This search looks for the biaxial strain in the (100) plane at which the density of HfTi2N3 (I4/mmm) comes to 8.491 g/cm³, within 0.020 g/cm³. Each run uses SevenNet-0 in SevenNet. Only the values -1.2, 0, +1.2 and +2.4 % can be sampled in the calculations.

The first run, at 0 %, gives 8.382 g/cm³.
The last value was too low. It is known that stretching a crystal usually lowers its density. This points to -1.2 % as the next setting. The run gave 8.493 g/cm³.
This result lies close enough to the target of 8.491 g/cm³. The search stops after two runs.